### Tuning the lattice parameter a of ZrTiW2Si4 (Pmm2) by varying the pressure

This search looked for the pressure that gave ZrTiW2Si4 (Pmm2) a lattice parameter a of 3.1788 Å, within 0.0060 Å. The lattice parameter a was calculated with r2SCAN, using VASP 6.6.1. Calculations could be done only for the settings 0, 4, 8 and 16 GPa, and no values between or beyond these were available.

A first run was made at 0 GPa. It gave 3.2158 Å. At this point the value was too high. From physics, pressure usually shortens the lattice parameters. Following this, 4 GPa was run next and gave 3.1776 Å. As this was close enough to 3.1788 Å, the search was finished.